Setting the density of Nb3Sn (Pm-3n) through the choice of biaxial strain in the (001) plane

Calculations with r2SCAN in VASP determine at which biaxial strain in the (001) plane the density of Nb3Sn (Pm-3n) reaches 8.755 g/cm³ within 0.010 g/cm³. The accessible settings are limited to 0, +0.5, +1 and +1.5 %.

We start at 0 %, which gives 8.853 g/cm³. The value so far is too high. Since stretching a crystal usually lowers its density, the next setting is +1 %, which gives 8.790 g/cm³. A linear estimate from the last two runs puts the target at about +1.56 %. The nearest setting available is +1.5 %, which gives 8.732 g/cm³. The search ends without a match: +1 % and +1.5 % are adjacent settings whose results bracket 8.755 g/cm³, but both lie outside the tolerance. +1.5 % comes closest, at 8.732 g/cm³, and a straight line between the two results meets the target near +1.30 %.

The following table collects all runs from the preceding description, in the order in which they were made.

```
strain (%)  density (g/cm³)
0                     8.853
1                     8.790
1.5                   8.732
```